We want to find, among 12 crystals of space group I-4m2, one whose bulk modulus is 51.7 GPa to within 6.0 GPa. Each candidate is calculated in turn with PET-MAD-S 1.6 in UPET.

Earlier calculations provide the mean nearest-neighbour distance of each candidate, and we list these values here.

| candidate | mean nearest-neighbour distance (Å) |
|---|---|
| MgZn4O5 | 1.9703 |
| TiMoC | 2.0463 |
| MgZn2SeS2 | 2.3870 |
| Hf4CN2 | 2.2466 |
| Mg2Zn2HgSe5 | 2.5204 |
| Hg5TeSe4 | 2.7052 |
| AlIn2Sb2As | 2.6707 |
| LiIn2BiSe2 | 2.6492 |
| ZrHf2TiN4 | 2.2262 |
| Si3Ge5Pb2 | 2.4928 |
| ZrBN2Cl | 1.7968 |
| InSi2SbO8 | 1.7074 |

For crystals of space group I-4m2, a larger mean nearest-neighbour distance mostly goes with a lower bulk modulus, as earlier results show. We use this to choose among the candidates.

A first calculation for InSi2SbO8 yields a bulk modulus of 203.9 GPa.

The value lies above the target, so the next candidate should have a larger mean nearest-neighbour distance. We choose MgZn2SeS2 (2.3870 Å) and obtain 64.9 GPa.

Joining the two most recent results by a straight line, the target should lie at a mean nearest-neighbour distance of roughly 2.4515 Å. We therefore try Si3Ge5Pb2 (2.4928 Å) and obtain 61.3 GPa.

The result is too high. Following the rule of thumb, we pick Mg2Zn2HgSe5, which has a larger mean nearest-neighbour distance of 2.5204 Å, and obtain 52.2 GPa.

This is the crystal we wanted, and the search ended after four runs.